# Determination of the strain along [0001] under uniaxial stress that gives MgCd3S4 (R3m) a specified mean nearest-neighbour distance

This memo describes a search for the strain along [0001] under uniaxial stress at which MgCd3S4 (R3m) has a mean nearest-neighbour distance of 2.5418 Å, with a tolerance of 0.0007 Å. The calculations use MACE-MPA-0 in MACE. Calculations are available only at the following settings: 0, +0.8, +1.6 and +2.4 %.

The search begins at +2.4 %, which gives 2.5431 Å. At this stage the result is too high. It is known that stretching a crystal usually moves its atoms apart. The search therefore moves to +0.8 %, where the value is 2.5361 Å.

The results at +0.8 % and +2.4 % lie on either side of the target. A run at +1.6 %, between them, gives 2.5395 Å. No setting is found. The target of 2.5418 Å falls between the results of +1.6 % and +2.4 %, which are adjacent settings, and neither is within the tolerance. The result for +2.4 %, 2.5431 Å, is the closer of the two. Linear interpolation gives about +2.11 % as the setting that would meet the target.